A screen of crystals of three elements for a chosen bulk modulus

The question was which of 12 crystals of three elements had a bulk modulus of 114 GPa, within 6 GPa. We calculated the bulk modulus one candidate at a time, with PBEsol in VASP 6.6.1. Earlier calculations gave the mean nearest-neighbour distance of each candidate. The table lists them.

| candidate | structure | mean nearest-neighbour distance (Å) |
|---|---|---|
| SrSnP | P4/nmm | 2.644 |
| Ta2AlCu | P4/mmm | 2.748 |
| CdSiSb2 | I-42d | 2.643 |
| CsLaTe2 | R-3m | 3.358 |
| CsLaCl4 | R-3m | 2.922 |
| Ga2CO | P3m1 | 1.968 |
| Cu4ICl3 | P-43m | 2.340 |
| ZrHfC2 | P-6m2 | 2.311 |
| GaAlP2 | P-4m2 | 2.362 |
| BaPdO2 | P4/mmm | 2.224 |
| In3SbAs2 | Imm2 | 2.665 |
| Al2InAs3 | I-4m2 | 2.493 |

Earlier results for crystals of three elements showed a pattern. Those with a larger mean nearest-neighbour distance mostly had a lower bulk modulus. This guided the choice.

We started with CsLaCl4. It gave 24 GPa. The value fell short, so we moved to a smaller mean nearest-neighbour distance. Al2InAs3, at 2.493 Å, gave 66 GPa. A straight line through the last two results put the target at a mean nearest-neighbour distance of about 2.003 Å. Of the crystals left, Ga2CO came nearest, with 1.968 Å. It gave 142 GPa. The linear estimate gave a mean nearest-neighbour distance of about 2.161 Å. BaPdO2, at 2.224 Å, was the nearest candidate left. Its result was 114 GPa. This crystal met the target of 114 GPa. The search ended.